Searching films with (010) faces for a given ionisation energy

Which of the 12 films with (010) faces has an ionisation energy of 7.547 eV, give or take 0.060 eV? I checked one candidate at a time with r2SCAN calculations in VASP. Relaxation of the structures was done earlier, with LDA.

The table below collects the band gap of the candidates from earlier calculations.

```
candidate	crystal structure	film	band gap (eV)
GaIn2AsP2(010)	Imm2	18.3 Å	1.34
GeSnS2(010)	Cm	3.9 Å	1.36
ZnCd2Hg3Te6(010)	Cm	20.2 Å	1.02
PdPtSe2S2(010)	P2_1/c	5.6 Å	0.31
BiSeI(010)	Pnma	8.4 Å	2.00
Si2GeN4(010)	P2_1/m	7.4 Å	1.29
Sb4Te3S3(010)	C2/m	8.1 Å	1.00
GaAlAs2(010)	Cm	7.9 Å	1.89
CdSb(010)	Pbca	4.1 Å	1.15
Ge5Te4S(010)	Cm	6.1 Å	0.52
HfSiO4(010)	Cmmm	12.9 Å	2.18
Sc2AlIn3N6(010)	C2/m	14.3 Å	0.82
```

The guide here was a trend from earlier results for films with (010) faces, in which a larger band gap mostly comes with a higher ionisation energy.

I started with CdSb(010), which gave 4.641 eV. That is too low, so the next candidate needed a larger band gap: HfSiO4(010), with 2.18 eV. It gave 7.545 eV. Since this is within the tolerance, this crystal is the answer, found after two runs.